The goal is a lattice parameter c of 11.110 Å, within 0.020 Å, for Cs2Pb2Br3Cl3 (P-4m2). The setting to adjust is the pressure, and each run uses PBEsol in VASP 6.6.1. The settings that can be run are 0, 1, 2 and 4 GPa, and nothing in between.

At 0 GPa, the first run gives 11.513 Å. So far the result is too high, and it is known that pressure usually shortens the lattice parameters. The search therefore continues with 1 GPa and obtains 11.364 Å. From a linear estimate based on the last two runs, the target lies near 2.7 GPa. The closest setting we can use is 2 GPa, giving 11.240 Å. Taking a straight line through the last two points, the target falls at about 3.0 GPa. Running at the nearest setting, 4 GPa, gives 11.104 Å. The target of 11.110 Å is now met within the tolerance, and the search is complete.